One of 12 crystals of space group P4/nmm with a density of 4.64 g/cm³, within a tolerance of 0.10 g/cm³, is sought. The candidates are calculated in turn with SevenNet-l3i5, using SevenNet 0.13.0.

Values of the mean atomic mass, known beforehand for every candidate, are collected in the following table.

```
candidate   mean atomic mass (u)
Gd2BiN                     134.4
WO3                         58.0
BaZn2Ga2                    81.5
Na2BH4ClO4                  13.4
PbIBr                      138.0
MgCuAs                      54.3
LiAl2Ag2                    55.3
NaAgPdH4                    34.5
LiBeAs                      30.3
ZrNiP2                      53.0
ZrTiC2                      40.8
LiMnAs                      45.6
```

Among crystals of space group P4/nmm, earlier results indicate that the density is mostly higher where the mean atomic mass is higher. The candidates are selected with this in mind.

The first candidate is ZrTiC2, for which a density of 5.77 g/cm³ is obtained. The value is too high. The next candidate is therefore Na2BH4ClO4, whose mean atomic mass is lower, at 13.4 u, and for which 2.04 g/cm³ is obtained. From a straight line through the two most recent results, a mean atomic mass of about 32.5 u is expected to meet the target. The next candidate is NaAgPdH4, whose mean atomic mass of 34.5 u comes closest, and the result is 4.82 g/cm³. A straight line through the last two points meets the target at a mean atomic mass of about 33.1 u. The candidate nearest to this among those left is LiBeAs (30.3 u), which gives 3.46 g/cm³. The search closes without a crystal being identified. From the values computed so far and from the guiding rule, a mean atomic mass between 30.3 u and 34.5 u is indicated for the sought crystal. No candidate that remains untried lies within this range. The nearest value, 4.82 g/cm³, was found for NaAgPdH4.